Adjusting share of Cd replaced by Hg to reach a target maximum zone-centre vibration frequency in CdTe (zinc blende)

This search looks for the share of Cd replaced by Hg that brings the maximum zone-centre vibration frequency of CdTe (zinc blende) to 144.53 cm⁻¹ within 0.80 cm⁻¹. All runs use PBEsol in GPAW. The available settings are 0, 25, 50, 75 and 100 %, and runs at settings in between are not possible.

At 50 %, the first result is 148.04 cm⁻¹. Since the value is too high and a single run gives no direction, 100 % is tried next, with a result of 132.75 cm⁻¹. With the target between the values at 50 % and 100 %, a run at 75 % follows, giving 144.95 cm⁻¹. That is close enough to 144.53 cm⁻¹, and the search stops after three runs.